## Finding a crystal with a set maximum zone-centre phonon frequency without LO shift among crystals that contain antimony

My aim is a crystal among 13 crystals that contain antimony with a maximum zone-centre phonon frequency without LO shift of 239.94 cm⁻¹, give or take 7.00 cm⁻¹. I run PBE calculations in VASP 6.6.1 for one candidate after another.

For each candidate, the bulk modulus from earlier calculations is listed below.

| candidate | structure | bulk modulus (GPa) |
|---|---|---|
| Ga4SbAsP2 | Cm | 61.9 |
| GaIn2Sb2As | Imm2 | 42.0 |
| Ga3InSb4 | R3m | 41.8 |
| Zr2Co2SbP | R3m | 147.5 |
| AlGaSbP | R3m | 60.5 |
| In5Sb3As2 | I-4m2 | 40.7 |
| In3Sb2P | I-4m2 | 42.4 |
| CaMg2Sb2 | P-3m1 | 39.9 |
| Ga4SbAsP2 | Pm | 61.3 |
| Al3In2SbAs4 | R3m | 54.8 |
| AlGaIn3Sb5 | Cm | 40.4 |
| GaInSb2 | Pmc2_1 | 40.2 |
| SnSb | rock salt | 51.4 |

To choose the next candidate, I relied on earlier results for crystals that contain antimony: in these, a higher bulk modulus mostly comes with a higher maximum zone-centre phonon frequency without LO shift.

The first candidate is Zr2Co2SbP, with a maximum zone-centre phonon frequency without LO shift of 285.69 cm⁻¹. Since the result is too high, I moved to Ga4SbAsP2 (Cm), whose bulk modulus is lower at 61.9 GPa. The result is 347.59 cm⁻¹. For Ga4SbAsP2 (Cm) the value moved the wrong way, contrary to what the rule of thumb suggests. So the bulk modulus does not decide everything, and I carry on. Since the result is too high, I moved to CaMg2Sb2, whose bulk modulus is lower at 39.9 GPa. The result is 240.53 cm⁻¹. This crystal is the one that matches the target of 239.94 cm⁻¹, so the search is complete.